Finding the biaxial strain in the (110) plane at which CdTe (rock salt) reaches a given mean nearest-neighbour distance

Which biaxial strain in the (110) plane gives CdTe (rock salt) a mean nearest-neighbour distance of 3.0493 Å, to within 0.0020 Å? Calculations with MACE-MPA-0 in MACE are used to find out. Consider only -1.5, -0.75, 0, +0.75 and +1.5 %, since runs at any other setting are not possible here.

Start with 0 %. The result is 3.0720 Å. The value so far is too high. Since stretching a crystal usually moves its atoms apart, the next setting is -0.75 %. It gives 3.0490 Å. The value is accepted. In total, two runs were made. The exact value 3.0493 Å corresponds, by interpolation between runs, to about -0.740 %.